We look for the biaxial strain in the (001) plane that brings the volume per atom of CdPb2Te2Se (I4mm) to 31.908 Å³ (tolerance 0.070 Å³), calculating with PET-MAD-S 1.6 in UPET 0.3.1. Calculations can be done at 0, +1, +2 and +3 % and at no other setting.

Run one is at +1 % and yields 31.463 Å³. We are too low at the moment. Since stretching a crystal usually gives it more volume, +2 % is the sensible next step. It comes out at 31.948 Å³. That is within the tolerance, so the search stops here.